Which of these 9 crystals of space group R32 that contain oxygen has a minimum direct gap of 1.745 eV, within 0.100 eV? To find out, we calculate the minimum direct gap candidate by candidate, with r2SCAN+rVV10 in the unnamed code. Before starting, it helps to recall the formation energy of the candidates, known from earlier calculations:

| candidate | formation energy (eV/atom) |
|---|---|
| SrHfAl2O6 | -3.35 |
| BaHfAl2O6 | -3.21 |
| BaGeO3 | -2.07 |
| GeSnO3 | -1.31 |
| MgHfAl2O6 | -3.30 |
| PbGeO3 | -1.36 |
| HfAl2PbO6 | -2.85 |
| CaHfAl2O6 | -3.41 |
| SrGeO3 | -2.21 |

Among crystals of space group R32 that contain oxygen, a higher formation energy has mostly gone together with a smaller minimum direct gap in earlier results. This helps us decide which candidate to try next.

For SrHfAl2O6, the first crystal we calculate, the minimum direct gap is 4.382 eV. We are above the target, and a crystal with a higher formation energy comes next: BaGeO3, at -2.07 eV/atom. Its result is 1.778 eV. The result lies within the tolerance, which makes this the crystal sought. No further candidates need to be checked.